For BiBrO (Pnma), the share of Br replaced by I that brings the formation energy to -1.0754 eV/atom within 0.0090 eV/atom was sought through calculations with r2SCAN in the unnamed code. Runs are restricted to the settings 0, 25, 50, 75 and 100 %.

A first run was made at 25 % and gave -1.1669 eV/atom. As the value was too low and the direction of change was not yet known, a second run was made at 0 %. It gave -1.2180 eV/atom.

By a linear estimate, the target is reached at about 70 %. The run at the nearest setting, 75 %, yielded -1.0787 eV/atom. The value agrees with the target of -1.0754 eV/atom within the tolerance, and the search was therefore stopped after three runs.